## Target volume per atom for Zr2HfO6 (Immm): search over pressure

For Zr2HfO6 (Immm), we look for the pressure at which the volume per atom equals 10.727 Å³ to within 0.009 Å³. Each run uses PET-OMAD-S in UPET. The setting can take the values 0, 1.5, 3 and 4.5 GPa, and runs at intermediate settings are not possible.

At 3 GPa, the first result is 10.607 Å³. Setting 0 GPa is tried next and gives 10.729 Å³. The choice follows from the last result being too low, since pressure lowers the volume per atom. The result is close enough to 10.727 Å³, and no further runs are needed. Exactly 10.727 Å³ would occur at about 0.05 GPa, interpolated between the runs.